Using the unnamed code with PBEsol, candidates among 12 crystals that contain zinc are calculated one by one until one has a density of 2.6 g/cm³, within 0.2 g/cm³.

Already available for all candidates is the mean atomic mass:

| candidate | mean atomic mass (u) |
|---|---|
| SrZn3Ga (I4mm) | 70.7 |
| ZnCu (R-3m) | 64.5 |
| Mg2Zn3S5 (R3m) | 40.5 |
| Li5Zn2 (R-3m) | 23.6 |
| Zn5Te2Se3 (R3m) | 81.9 |
| Zn3BeSeS3 (R3m) | 47.5 |
| Zn3Ru (I4/mmm) | 74.3 |
| ZnAu3 (Cmmm) | 164.1 |
| Mg2Zn2Te3Se (R3m) | 80.1 |
| SrZn2Cu3 (P6/mmm) | 68.2 |
| Zn4BeTe2Se3 (Imm2) | 76.3 |
| NbZn2 (cubic Laves) | 74.6 |

Guide for the choice: in earlier results for crystals that contain zinc, mean atomic mass and density mostly rise together.

For SrZn2Cu3, taken first, the density is 7.0 g/cm³.

The result is above target. Next comes Li5Zn2, whose mean atomic mass is lower at 23.6 u, and it gives 2.5 g/cm³.

Close enough to 2.6 g/cm³, so this crystal is the answer. Stopped after two runs.